Finding the biaxial strain in the (100) plane at which Ge4Sn4Te7Se (Cm) reaches a target minimum direct gap

Using GPAW with r2SCAN, runs at several settings were made to find the biaxial strain in the (100) plane at which the minimum direct gap of Ge4Sn4Te7Se (Cm) is 0.386 eV, within 0.006 eV. Only the settings -2.25, -1.5, -0.75 and 0 % were available for the runs.

I started with a run at -0.75 %, which gives 0.474 eV.

As the value so far is too high and one run gives no direction, a second calculation at 0 % was carried out, with the result 0.499 eV.

The previous step went the wrong way, and so the next run at -2.25 %, on the other side, gives 0.384 eV.

That is within the tolerance, so this run concluded the search.

The table below lists all of the runs described above, in the order in which they were carried out.

| strain (%) | minimum direct gap (eV) |
|---|---|
| -0.75 | 0.474 |
| 0 | 0.499 |
| -2.25 | 0.384 |